### Finding the pressure that gives AlGaBN3 (P3m1) a target volume per atom

The question here is at which pressure the volume per atom of AlGaBN3 (P3m1) reaches 8.94 Å³, within 0.02 Å³, and we answer it with PET-MAD-S 1.6 calculations in UPET 0.3.1. The settings open to us are 0, 4, 8 and 12 GPa, and no runs are possible in between.

At 0 GPa, the first calculation yields 9.23 Å³. Our current value is too high. Physics points the way here: pressure lowers the volume per atom. Following that, we moved to 8 GPa and obtained 8.93 Å³.

This meets the tolerance, and the search is finished. An interpolation between the runs places the exact value of 8.94 Å³ at about 7.73 GPa.